At which pressure does Rh (fcc) reach a density of 12.52 g/cm³, within 0.07 g/cm³? I worked this out with PBE calculations in the unnamed plane-wave code. Only -2, -1, 0, 3, 7, 15, 30, 50, 75 and 100 GPa are available as settings for these runs.

First I tried −1 GPa and got 12.12 g/cm³.

With the current value too low, and given that pressure raises the density, the sensible next step was 30 GPa. It produced 13.34 g/cm³.

From a linear estimate through the last two runs, the target should be at about 9.2 GPa. At 7 GPa, the nearest available setting, the result was 12.48 g/cm³.

With that, the target of 12.52 g/cm³ is met within the tolerance, and the search is done.

Below is a table of all the runs described above, in the order I made them.

| pressure (GPa) | density (g/cm³) |
|---|---|
| −1 | 12.12 |
| 30 | 13.34 |
| 7 | 12.48 |